The question here is which of 15 crystals of three elements has a maximum zone-centre phonon frequency without LO shift of 1198.0 cm⁻¹, within 40.0 cm⁻¹. The maximum zone-centre phonon frequency without LO shift is calculated with PET-OMAD-S in UPET 0.3.1, one candidate at a time. The table below lists the mean nearest-neighbour distance for each candidate, taken from earlier calculations.

```
candidate     structure  mean nearest-neighbour distance (Å)
GePb5C4            P3m1                                2.335
In4Sb3P              Cm                                2.690
Hg3SeS2           P-3m1                                2.745
PtIrSi     half-Heusler                                2.431
ZrPtGe     half-Heusler                                2.656
HfTeS             F-43m                                2.644
TiSi3C4              Cm                                1.776
Li2BC2           I4/mmm                                1.726
RbTcO4           I4_1/a                                1.918
In6AsP5              Pm                                2.551
GaAuBi2          P4/mmm                                3.157
Zn2TeSe            P3m1                                2.491
In2AgSn2         I4/mmm                                3.115
Sc3InB            Pm-3m                                2.510
WMoO6              P4mm                                1.816
```

The choice was guided by earlier results for crystals of three elements, where those with a larger mean nearest-neighbour distance mostly had a lower maximum zone-centre phonon frequency without LO shift. The first calculation, for ZrPtGe, gave 210.7 cm⁻¹. The value is too low, so the next choice was Li2BC2, whose mean nearest-neighbour distance is smaller at 1.726 Å. It came out at 1493.9 cm⁻¹. The linear estimate from the last two results is a mean nearest-neighbour distance of about 1.940 Å. The remaining candidate nearest to that is RbTcO4, at 1.918 Å, and it gave 922.9 cm⁻¹. From the two latest results, a straight line suggests a mean nearest-neighbour distance of roughly 1.825 Å. Among the remaining candidates, WMoO6 is closest with 1.816 Å. Its result was 996.9 cm⁻¹. The result lies below the target. The next candidate was TiSi3C4, with a smaller mean nearest-neighbour distance of 1.776 Å, and it gave 1186.8 cm⁻¹. Since that is close enough to 1198.0 cm⁻¹, this crystal is the one the search was meant to find, and the search ends after five runs.